## The formation energy of crystals of space group Fm-3m that contain bromine and the search for a target value

The question in this part is which of 9 crystals of space group Fm-3m that contain bromine has a formation energy of -1.1474 eV/atom, within 0.0700 eV/atom, where the formation energy is calculated for one candidate at a time with PBEsol in VASP.

Earlier calculations provide the volume per atom of all the candidates, and these values are collected in the following table.

| candidate | volume per atom (Å³) |
|---|---|
| Ag2SeBr6 | 26.8 |
| Ag2SnBr6 | 28.7 |
| K2InAgBr6 | 31.7 |
| K2SnBr6 | 32.4 |
| K2CuPbBr6 | 31.4 |
| Cs3LaBr6 | 48.5 |
| Cs2NaLaBr6 | 37.7 |
| Cs3ErBr6 | 44.7 |
| CsRbCd2Br6 | 32.8 |

Earlier results for crystals of space group Fm-3m that contain bromine show that those with a larger volume per atom mostly have a lower formation energy, and this trend was used to guide the choice of candidates.

I started with CsRbCd2Br6, and its formation energy comes out as -1.3467 eV/atom. The result is too low, which points to a smaller volume per atom. The next candidate is therefore K2CuPbBr6, with a volume per atom of 31.4 Å³, and it gives -1.1441 eV/atom. This value is sufficiently close to the target, so this crystal is the one the search was aiming for.